Among 13 films that contain zinc, I want one whose surface energy is 1.478 J/m², within 0.040 J/m². I run MACE-MPA-0+D3(BJ) in MACE 0.3.16, one candidate after another.

I start from the mean nearest-neighbour distances calculated earlier for each candidate.

| candidate | crystal structure | film | mean nearest-neighbour distance (Å) |
|---|---|---|---|
| MgZnSe2(11-20) | P3m1 | 6.1 Å | 2.4450 |
| Mg3Zn2O5(110) | I4/mmm | 4.2 Å | 2.1185 |
| MgZnTe2(11-20) | R3m | 6.6 Å | 2.6569 |
| ZnCd3O4(010) | C2/m | 4.9 Å | 2.0610 |
| ZnHgSeS(11-20) | P3m1 | 8.3 Å | 2.3964 |
| MgZnCdO3(11-20) | P3m1 | 8.4 Å | 1.9791 |
| MgZnSeS(11-20) | P3m1 | 8.1 Å | 2.3699 |
| Zn3Cd2Se2S3(11-20) | R3m | 4.0 Å | 2.3446 |
| ZnSe2(110) | Pa-3 | 6.6 Å | 2.4427 |
| Mg3ZnO4(010) | C2/m | 7.6 Å | 2.0483 |
| MgZnO2(010) | Cm | 5.0 Å | 1.9216 |
| ZnSiN2(11-20) | P3m1 | 7.7 Å | 1.7690 |
| ZnS(110) | zinc blende | 3.9 Å | 2.2645 |

Previous results for films that contain zinc link mean nearest-neighbour distance and surface energy. Those with a larger mean nearest-neighbour distance mostly have a lower surface energy, and I choose on that basis.

1. First candidate: MgZnTe2(11-20). Result: 0.439 J/m².
2. That is below the target. Next is ZnS(110), with a smaller mean nearest-neighbour distance of 2.2645 Å. Result: 0.583 J/m².
3. Below target. The next choice is MgZnCdO3(11-20), with a smaller mean nearest-neighbour distance of 1.9791 Å, giving 1.154 J/m².
4. Linear estimate: the target lies near a mean nearest-neighbour distance of 1.8172 Å. The closest remaining candidate is ZnSiN2(11-20) (1.7690 Å), which gives 1.446 J/m².

This crystal meets the target. Done after four runs.